**Strain along [010] under uniaxial stress as a handle on the volume per atom of Ti2AlGa (Cmmm)**

In this exercise, the strain along [010] under uniaxial stress is varied until the volume per atom of Ti2AlGa (Cmmm) lies within 0.006 Å³ of 15.971 Å³. The volume per atom is calculated with PET-OMat-S in UPET 0.3.1. You may choose from -0.75, 0, +0.75 and +1.5 %, and no other settings are possible.

Starting at +1.5 %, the result is 16.047 Å³. So far the result is too high, and it is known that stretching a crystal usually gives it more volume. The search therefore continues with 0 % and obtains 15.974 Å³. The target of 15.971 Å³ is now met within the tolerance, and the search is complete.